## Finding the biaxial strain in the (0001) plane at which MgPb2SeS2 (P-3m1) reaches a target volume per atom

Goal: find the biaxial strain in the (0001) plane that gives MgPb2SeS2 (P-3m1) a volume per atom of 23.793 Å³, to within 0.040 Å³. Method: PBEsol in VASP. The available settings are 0, +1, +2 and +3 %. No other values can be run.

At +3 %, the first run gives 24.482 Å³. So far the value is too high. Physics helps here: stretching a crystal usually gives it more volume. The next run therefore uses +1 % and gives 24.020 Å³.

A straight line through the last two runs reaches the target at about 0.0 %. The nearest available setting is 0 %. It gives 23.776 Å³. The target of 23.793 Å³ is met at 0 %, with 23.776 Å³.